Finding the strain along [111] under uniaxial stress that gives SrGe2PbO6 (Fm-3m) a chosen minimum direct gap

The target is a minimum direct gap of 2.823 eV for SrGe2PbO6 (Fm-3m), within 0.010 eV. The setting to vary is the strain along [111] under uniaxial stress. Each run uses SCAN0 in VASP 6.6.1. The geometry of each crystal was first relaxed with HSE06. The search is limited to the settings -1.5, -0.75, 0, +0.75 and +1.5 %.

The first run is at 0 %. It gives 2.988 eV.

The result exceeds the target. We need a second point to see the trend. At -1.5 %, the value is 3.103 eV.

Draw a straight line through the last two points. It meets the target near +2.15 %. At +1.5 %, the closest setting, we get 2.827 eV.

This is close enough. The search is complete after three runs.